**The elastic constant C33 of crystals of space group P4/mmm and the search for a set value**

The task: find, among 11 crystals of space group P4/mmm, one with an elastic constant C33 of 445.3 GPa, to within 20.0 GPa. Each candidate is calculated separately with PBE in CP2K.

Earlier calculations give the volume per atom of each candidate:

<table>
<tr><th>candidate</th><th>volume per atom (Å³)</th></tr>
<tr><td>NbSeF2</td><td>21.228</td></tr>
<tr><td>LaPd2Sn</td><td>22.283</td></tr>
<tr><td>LaSc2S4Cl</td><td>28.855</td></tr>
<tr><td>SnPb3Te4</td><td>35.090</td></tr>
<tr><td>HfNbPb2O6</td><td>13.927</td></tr>
<tr><td>Al2CuRu</td><td>13.494</td></tr>
<tr><td>K2CaIN</td><td>31.551</td></tr>
<tr><td>PdW</td><td>15.387</td></tr>
<tr><td>TaNbCN</td><td>10.914</td></tr>
<tr><td>HfTiC2</td><td>11.336</td></tr>
<tr><td>TiNbPC</td><td>13.377</td></tr>
</table>

Earlier results for crystals of space group P4/mmm show that a larger volume per atom mostly goes with a lower elastic constant C33. This guides the choice. The first candidate is Al2CuRu. Its elastic constant C33 comes out at 224.2 GPa. The result is below the target. Next: a crystal with a smaller volume per atom, namely TaNbCN (10.914 Å³). Result: 681.8 GPa. A straight line through the last two results puts the target at a volume per atom of about 12.247 Å³. Of the remaining candidates, HfTiC2 comes nearest (11.336 Å³). It gives 521.8 GPa. The result is above the target. Next: a crystal with a larger volume per atom, namely TiNbPC (13.377 Å³). Result: 433.7 GPa. The result is within the tolerance of the target. We have found the crystal.